## Dependence of the volume per atom of YSc3AlN5 (Cm) on biaxial strain in the (010) plane

This section finds, by PET-OMat-S+D3(BJ) calculations in UPET, the biaxial strain in the (010) plane at which the volume per atom of YSc3AlN5 (Cm) comes within 0.020 Å³ of 11.322 Å³. Calculations are available only at -1, -0.5, 0, +0.5 and +1 %.

The search begins at 0 % with a result of 11.407 Å³. It is known that stretching a crystal usually gives it more volume. As the value so far is too high, the search continued with -0.5 %. The result was 11.326 Å³. This meets the target within the tolerance. No further runs were made.